Our task is to locate the biaxial strain in the (100) plane that brings the in-plane stress of Ni4B3 (C2/c) to -12.8 GPa, within 1.0 GPa, by means of PET-OMAD-S calculations in UPET 0.3.1. Calculations are available only at the following settings: -3, -1.5, +1.5 and +3 %.

Starting at +1.5 %, we obtain 4.6 GPa. Because more stretching needs more tensile stress, a result that is too high tells us on which side of the current setting to look. The next run uses -1.5 % and yields -5.9 GPa. Drawing a straight line through the two most recent points, we expect the target at roughly -3.5 %. The closest setting we can use is -3 %. It gives -12.6 GPa. This value is close enough to -12.8 GPa, and the search is complete after three runs.